This entry records a search for the strain along [0001] under uniaxial stress at which LiAlO2 (R-3m) attains a volume per atom of 8.487 Å³ to within 0.006 Å³, using RPBE in the unnamed plane-wave code. For this question the available runs cover -1.5, -1, -0.5 and 0 % only.

Starting at 0 %, the calculation gives 8.523 Å³. Given that stretching a crystal usually gives it more volume, a result that is too high calls for a move toward -0.5 %. The run there gives 8.485 Å³. The answer is therefore -0.5 %, with a value of 8.485 Å³, reached in two runs. An interpolation between the runs places the exact value of 8.487 Å³ at roughly -0.474 %.